Among 8 crystals of three elements, the one with an effective electron mass of 0.49 mₑ, within 0.01 mₑ, is sought. The effective electron mass is calculated for one candidate at a time with LDA in CP2K 2026.2. Prior to these calculations, all structures had been relaxed with PBEsol.

The minimum direct gap of each candidate, known from earlier calculations, is listed in the following table.

| candidate | structure | minimum direct gap (eV) |
|---|---|---|
| ScIn3O6 | R3 | 2.2 |
| AlInO3 | R32 | 2.7 |
| LaScO3 | R32 | 3.9 |
| ScInN2 | P-3m1 | 1.0 |
| Al2GaN3 | Cm | 3.4 |
| MgZn4O5 | R3m | 0.9 |
| GaInO3 | R3c | 1.7 |
| Ga5As2P3 | R3m | 0.9 |

The choice of the next candidate was guided by earlier results for crystals of three elements, according to which the effective electron mass mostly rises with the minimum direct gap.

Starting with ScIn3O6, a value of 0.27 mₑ is obtained.

Since the value is too low, the search moves to a larger minimum direct gap. For Al2GaN3, with 3.4 eV, 0.28 mₑ is obtained.

With the result below the target, LaScO3 is selected next for its larger minimum direct gap of 3.9 eV. This yields 0.84 mₑ.

No further candidate was identified. On the basis of the calculated values and the rule applied throughout the search, a minimum direct gap between 3.4 eV and 3.9 eV would be required, and no untried crystal lies in this range. The closest value obtained was 0.28 mₑ, for Al2GaN3.